Worked example: choosing from crystals of two elements by mean nearest-neighbour distance

Here we search 9 crystals of two elements for a mean nearest-neighbour distance of 2.865 Å, allowing 0.020 Å either way. Every calculation is an HSE06 run in the unnamed code, made for one candidate before moving on.

Each candidate's mean atomic mass is available in advance, and the values are set out below.

```
candidate         mean atomic mass (u)
AlSb (rock salt)                 74.37
GaSb (rock salt)                 95.74
WMo (CsCl type)                 139.90
GaAs (rock salt)                 72.32
GaBi (rock salt)                139.35
YN (P6_3/mmc)                    51.46
GaP (rock salt)                  50.35
GaN (rock salt)                  41.87
CdSe (wurtzite)                  95.69
```

We are guided by earlier results for crystals of two elements: within this group, a higher mean atomic mass mostly goes with a larger mean nearest-neighbour distance.

1. For the first candidate, GaAs, we obtain a mean nearest-neighbour distance of 2.665 Å.
2. Too low, so a higher mean atomic mass is wanted. We take GaSb (95.74 u), which yields 2.867 Å.

So this is the crystal we were seeking, and no further candidates need be examined.